Crystals that contain barium with a chosen band gap

Among 12 crystals that contain barium, one is wanted with a band gap of 1.4 eV, give or take 0.2 eV. The band gap comes from PBE+D3 calculations in Quantum ESPRESSO, run for one candidate at a time. Each crystal structure had first been relaxed with PBEsol, and these calculations build on that. Each candidate's mean atomic mass is already available, as listed here.

| candidate | structure | mean atomic mass (u) |
|---|---|---|
| BaSeS | Cc | 82.8 |
| Ba5CdO6 | Pmmm | 74.6 |
| BaAl2In2 | Imm2 | 84.2 |
| BaCO3 | P6_3/mmc | 39.5 |
| BaSnO3 | cubic perovskite | 60.8 |
| BaCO3 | R3m | 39.5 |
| BaCO3 | R32 | 39.5 |
| BaTeO3 | P2_1/m | 62.6 |
| BaO2 | Cmcm | 56.4 |
| Ba2CuTe3 | P-6 | 120.2 |
| BaCO3 | C2/m | 39.5 |
| BaSrHgAs2 | P3m1 | 115.1 |

In earlier results for crystals that contain barium, the ones with a higher mean atomic mass mostly had a smaller band gap. This serves as a guide for the search. First up is BaSeS, with a result of 1.0 eV. Since the result is below the target, a crystal with a lower mean atomic mass comes next. Ba5CdO6, at 74.6 u, gives 1.5 eV. The result falls within the tolerance, so this crystal is the answer and no more candidates need checking.